# Finding the strain along [110] under uniaxial stress at which RuO2 (rutile) reaches a target volume per atom

We look for the strain along [110] under uniaxial stress that brings the volume per atom of RuO2 (rutile) to 10.291 Å³ (tolerance 0.005 Å³), using PBEsol in Quantum ESPRESSO 7.5. Runs are possible only at -0.5, 0, +0.5 and +1 %.

Starting at +1 %, the calculation returns 10.362 Å³. The value so far is too high. Since stretching a crystal usually gives it more volume, the next run uses 0 %. It gives 10.293 Å³. The value falls within the tolerance. No further run is needed.